## Which of the crystals that contain fluorine meets the volume per atom requirement

Out of 12 crystals that contain fluorine, one with a volume per atom of 22.027 Å³ is wanted, within 0.400 Å³. The volume per atom of each candidate is calculated separately, with PBEsol in GPAW.

The known mean atomic mass of all candidates is listed below.

| candidate | structure | mean atomic mass (u) |
|---|---|---|
| TaTeF2 | P4/mmm | 86.6 |
| CaHF | P4/nmm | 20.0 |
| NaMgF3 | cubic perovskite | 20.9 |
| Sr3CaHF7 | Amm2 | 36.4 |
| Tl2SiF6 | Fm-3m | 61.2 |
| Au4PF | P-43m | 139.6 |
| RbYF4 | R-3m | 41.7 |
| LaSc2F9 | Cmmm | 33.3 |
| MgF2 | rutile | 20.8 |
| RbMnF3 | cubic perovskite | 39.5 |
| CuRhF8 | Imm2 | 31.8 |
| Ti2HF | P-4m2 | 28.9 |

Among crystals that contain fluorine, a higher mean atomic mass has mostly gone together with a larger volume per atom in earlier results, and the search uses this to choose the next candidate.

First, RbMnF3 is calculated, giving 15.239 Å³.

This is too low, so the next candidate has a higher mean atomic mass: TaTeF2, whose mean atomic mass is 86.6 u. It gives 21.900 Å³.

That value is close enough to 22.027 Å³, so this crystal is the one sought, found after two runs.